# Finding the pressure at which Ge2SbS2I3 (Cmcm) has the wanted lattice parameter c

At which pressure does Ge2SbS2I3 (Cmcm) reach a lattice parameter c of 15.4949 Å, within 0.0100 Å? We settle this with rev-vdW-DF2 calculations done in VASP 6.6.1. The setup allows runs at 0, 0.5, 1 and 2 GPa only, and nothing in between.

The first run, at 0 GPa, gives 15.7518 Å. Our current value was too high. Physics helps here: pressure usually shortens the lattice parameters. That fixes the side of the next setting, 0.5 GPa, and the run there gave 15.6787 Å.

Drawing a straight line through the last two results puts the target at roughly 1.76 GPa. The next run was therefore at 2 GPa, the nearest available setting, and gives 15.4905 Å. The value is within the tolerance, and we stopped the search at this point, after three runs in total.